Task for Al4SbAsP2 (Pmm2): tune the pressure until the minimum direct gap hits 0.57 eV, within 0.01 eV. All runs use revTPSS in VASP. The setup allows runs at 0, 2, 4 and 8 GPa and at no other settings.

Starting point 0 GPa. Result: 0.70 eV. The value from the first run, at an end of the range, is too high. The search therefore continues on the remaining side with 2 GPa, and the result is 0.63 eV. Drawing a straight line through the last two points puts the target near 3.7 GPa. At 4 GPa, the nearest option, we obtain 0.57 eV. This meets the target of 0.57 eV, so no further runs are needed.

All runs so far appear here in order:

| pressure (GPa) | minimum direct gap (eV) |
|---|---|
| 0 | 0.70 |
| 2 | 0.63 |
| 4 | 0.57 |